On the biaxial strain in the (001) plane required for a given mean nearest-neighbour distance of HgSe (zinc blende)

To find the biaxial strain in the (001) plane at which HgSe (zinc blende) has a mean nearest-neighbour distance of 2.684 Å (within 0.001 Å), I ran a series of PBEsol calculations in CP2K 2026.2. No settings other than -0.75, 0, +0.75 and +1.5 % can be used for the runs.

At 0 %, the calculation gives 2.677 Å. At this point the result is too low. It is known that stretching a crystal usually moves its atoms apart, so the search moves to +0.75 %. This gives 2.680 Å.

A straight line through the last two runs reaches the target at about +1.75 %. The nearest available setting is +1.5 %, which gave 2.684 Å. The result is within the tolerance, which ends the search after three runs.